Target: a Fermi velocity of 3.75 ×10⁵ m/s for Fe (fcc), within 0.01 ×10⁵ m/s. The setting varied is pressure, and each run uses PW91 in VASP. The available settings are limited to 0, 4, 8 and 12 GPa.

At 0 GPa, the first result is 3.61 ×10⁵ m/s. The first run used a setting at one end of the available range, and its value was too low. Only settings on one side therefore remain, and the next is 4 GPa, which gives 3.65 ×10⁵ m/s. Drawing a straight line through the last two results gives about 14.0 GPa, so the next run is at 12 GPa, the nearest setting. It gives 3.75 ×10⁵ m/s. That is close enough to 3.75 ×10⁵ m/s, and the search finishes here.